### On the strain along [1-100] under uniaxial stress required for a given band gap of Si3N4 (P31c)

The task is to find the strain along [1-100] under uniaxial stress at which the band gap of Si3N4 (P31c) reaches 4.400 eV, within 0.007 eV. This is answered by calculations with PBEsol in VASP 6.6.1. The settings for which runs can be made are limited to 0, +0.5, +1 and +1.5 %. Values between or beyond these cannot be calculated.

Starting at 0 %, the calculation gives 4.541 eV. The first run, at the extreme setting, gave a value that was too high, which leaves only one direction open. The run at +1 % comes next and yields 4.449 eV. Taking the last two runs and assuming a straight line, the target is expected near +1.53 %. The nearest possible setting is +1.5 %, and it gives 4.396 eV. This is within the tolerance, and the search ends here.